## Identification of a crystal with a prescribed refractive index among crystals of four elements

Among 8 crystals of four elements, the one with a refractive index of 1.74, within 0.03, is sought. The refractive index is calculated for one candidate at a time with PBE+D3(BJ) in VASP.

Earlier calculations provide the band gap of every candidate, as summarised in the table below.

| candidate | structure | band gap (eV) |
|---|---|---|
| MgZnH4O4 | P2/m | 3.11 |
| Cs2CaH2Cl2 | P4/mmm | 3.73 |
| Bi2BrClO2 | Imma | 2.32 |
| InSbI3Cl3 | P3 | 1.96 |
| SiGe3C2O4 | C2 | 1.71 |
| BiSbI3Cl3 | P3 | 2.18 |
| Bi2IBrO2 | P4mm | 1.59 |
| ZnCdI2Br2 | Pmm2 | 1.94 |

Candidates were chosen with reference to earlier results for crystals of four elements, which show that a larger band gap mostly goes with a lower refractive index.

The search is started with Bi2IBrO2, which gives 2.70. As the value exceeds the target, a candidate with a larger band gap is chosen, namely Cs2CaH2Cl2 (3.73 eV), which yields 1.64. This result is too low, so a crystal with a smaller band gap is taken next: MgZnH4O4, with a band gap of 3.11 eV. It gives 1.73. This is within the tolerance of the target, 1.74, and this crystal is therefore identified as the one sought. The search ended after three runs.